We want to know at what strain along [100] under uniaxial stress the density of Ba2SrHf4PbO12 (I4/mmm) comes to 8.67 g/cm³, give or take 0.01 g/cm³. To find out, we run r2SCAN in VASP. The settings we are able to run are -2.4, -1.6, -0.8 and 0 %, and no others.

Starting at 0 %, we obtain 8.65 g/cm³. It helps to remember that stretching a crystal usually lowers its density. Our value is too low, so -1.6 % is the next setting on the right side, and it gives 8.71 g/cm³. A straight line through the last two runs reaches the target at about -0.53 %. The nearest setting available is -0.8 %, which gives 8.68 g/cm³. This value is close enough to the target, and we stop after three runs.

Below is the full list of runs, kept in the order in which they were made.

| strain (%) | density (g/cm³) |
|---|---|
| 0 | 8.65 |
| -1.6 | 8.71 |
| -0.8 | 8.68 |